# Adjusting the biaxial strain in the (11-20) plane to obtain a chosen in-plane stress for TaNb4N5 (P-6m2)

At which biaxial strain in the (11-20) plane does the in-plane stress of TaNb4N5 (P-6m2) come to -20.29 GPa, within 2.00 GPa? This question is answered here with PBEsol calculations in VASP. Only the settings -2.4, -1.2, +1.2 and +2.4 % were available for the runs.

The first run, at +1.2 %, gives 8.81 GPa.

It is known that more stretching needs more tensile stress. As the current value was too high, this pointed towards -2.4 %, and that run returned -19.16 GPa.

Since this result lies within the tolerance, the search was complete after two runs.